For AlInP2 (P3m1), the question is which biaxial strain in the (0001) plane yields a transverse speed of sound of 3.13 km/s within 0.01 km/s. Calculations with PBEsol, carried out in Quantum ESPRESSO, provide the answer. It should be kept in mind that the calculations were restricted to -4.5, -3, -1.5 and 0 %.

The first run, at 0 %, gives 3.16 km/s.

Starting from an end setting, the search obtained a value above the target, so only settings on the opposite side remain under consideration. Of these, -3 % is taken next and gives 3.08 km/s.

From a linear estimate based on the last two runs, the target should lie near -1.1 %. A run at the nearest available setting, -1.5 %, gives 3.13 km/s.

That result is close enough to the target, so no further runs are needed. In total the search took three runs.